This search looks among 9 crystals of space group Cm that contain sulfur for one whose shear modulus is 38 GPa within 1 GPa, calculating candidates one by one with PET-OMat-S+D3(BJ) in UPET. The candidates and their formation energies, known from earlier calculations, are listed below.

<table>
<tr><th>candidate</th><th>formation energy (eV/atom)</th></tr>
<tr><td>InBi2SbS6</td><td>-0.432</td></tr>
<tr><td>K2Na2H4SeS3</td><td>-0.781</td></tr>
<tr><td>In6Te2Se3S</td><td>-0.431</td></tr>
<tr><td>GaIn5Se5S</td><td>-0.511</td></tr>
<tr><td>WMo3Se2S6</td><td>-0.911</td></tr>
<tr><td>W2Mo2SeS7</td><td>-0.932</td></tr>
<tr><td>WMo3S8</td><td>-0.995</td></tr>
<tr><td>Al2GaSe2S</td><td>-0.688</td></tr>
<tr><td>Al2Ga4Se3S3</td><td>-0.701</td></tr>
</table>

Among crystals of space group Cm that contain sulfur, a higher formation energy has mostly gone with a lower shear modulus in earlier results, which helped direct the search. For the first candidate, GaIn5Se5S, the calculation gives 16 GPa. This is too low, so a crystal with a lower formation energy comes next: W2Mo2SeS7, whose formation energy is -0.932 eV/atom. It gives 37 GPa. Since this result lies within the tolerance, the crystal is the one sought, and no further candidates were needed.